The search looks among 11 crystals that contain titanium for one with a density of 4.297 g/cm³, within 0.200 g/cm³. Each candidate is calculated in turn with PET-OMat-S in UPET 0.3.1. The mean atomic mass of each candidate is already known. It is listed below.

```
candidate    structure  mean atomic mass (u)
Ti3VSi4             Pm                 38.36
TiAlC2          P4/mmm                 24.72
HfTi3NbN5         I4mm                 48.50
Ti2FeSeS3           Cm                 46.68
TiTaAl2         I4/mmm                 70.70
Zr2HfTiN4         P2/m                 58.10
TiWSi2Ge2           C2                 72.19
ZrTi3Re8          P3m1                143.71
HfTi2Ni2Si3         Pm                 59.48
ZrTiCN             R3m                 41.28
Ti2RuSeS2           C2                 56.65
```

For crystals that contain titanium, earlier results link a higher mean atomic mass with a higher density in most cases. The choice of the next candidate followed this rule.

The search begins with Zr2HfTiN4, which gives 8.430 g/cm³. This exceeds the target. Ti3VSi4 is chosen next, since its mean atomic mass of 38.36 u is lower. The result is 4.403 g/cm³. This crystal is therefore the one sought.